PBEsol calculations in VASP 6.6.1 locate the pressure that gives CoPt2RuSi4 (Pm) a lattice parameter c of 6.100 Å, within 0.002 Å. The available runs cover 0, 1.5, 3, 4.5 and 6 GPa and no settings in between.

At 3 GPa, the first run yields 6.096 Å.

The current result is too low, and pressure usually shortens the lattice parameters. The search therefore tries 0 GPa next and obtains 6.117 Å.

With the target bracketed by 0 GPa and 3 GPa, the next setting is 1.5 GPa. It returns 6.106 Å.

This search ends without a qualifying setting. The neighbouring settings 1.5 GPa and 3 GPa bracket the target of 6.100 Å, and neither falls within the tolerance. The closest result belongs to 3 GPa, at 6.096 Å. Linear interpolation between the two results gives about 2.4 GPa for the target.